# Finding a target net spin moment per atom among films that contain iron

The aim was to find, among 12 films that contain iron, one whose net spin moment per atom is 2.2 μB to within 0.1 μB. I used PBE in VASP and calculated one candidate at a time. Values of the density of states near the Fermi level from earlier calculations are available for all candidates. They are listed here.

| candidate | crystal structure | film | DOS within 0.2 eV of the Fermi level (states/eV per atom) |
|---|---|---|---|
| Fe2Ni3(001) | Immm | 19.0 Å | 0.950 |
| MnFeCo5(100) | – | 8 Å, Mn at the surface | 1.129 |
| Fe3CoNiPt(010) | Amm2 | 7.4 Å | 1.081 |
| FeNiB2(010) | Amm2 | 8.8 Å | 0.527 |
| Fe4Ni(001) | – | 7 Å, Fe at the surface | 1.311 |
| MnFeO2(001) | I4_1/amd | 6.7 Å | 0.622 |
| FeB(001) | Pnma | 6.0 Å | 0.626 |
| FeNi3(111) | Cu3Au type | 10.2 Å | 0.862 |
| Ga2Fe5B3(001) | – | 7 Å, Ga at the surface | 0.693 |
| Fe2Co(100) | Fmmm | 4.3 Å | 1.317 |
| Fe5Ni(11-20) | R-3m | 5.8 Å | 0.997 |
| HfFe2Ni2As2(001) | – | 8 Å, Fe at the surface | 1.025 |

Among films that contain iron, earlier results show that those with a higher density of states near the Fermi level mostly have a larger net spin moment per atom. I used this to guide the choice.

For the first candidate, HfFe2Ni2As2(001), the net spin moment per atom is 0.8 μB. The result lies below the target, so the next candidate was Fe4Ni(001), with a higher density of states near the Fermi level of 1.311 states/eV per atom. Its result is 2.4 μB. The result lies above the target, so the next candidate was MnFeCo5(100), with a lower density of states near the Fermi level of 1.129 states/eV per atom. Its result is 2.2 μB. This crystal meets the target of 2.2 μB, and I ended the search here.